Target: a volume per atom of 24.85 Å³ for Cd2TeSe (R-3m), within 0.06 Å³. I vary the biaxial strain in the (0001) plane and calculate with PBEsol, using CP2K. My choice is limited to -2.4, -1.2, 0, +1.2 and +2.4 %.

At +2.4 % the result is 25.72 Å³. The value so far is too high. Since stretching a crystal usually gives it more volume, I moved to +1.2 %, which gave 25.46 Å³.

A straight line through the last two runs reaches the target at about −1.6 %. The nearest setting available is −1.2 %, which gives 24.88 Å³. This is close enough to 24.85 Å³. The search ends after three runs.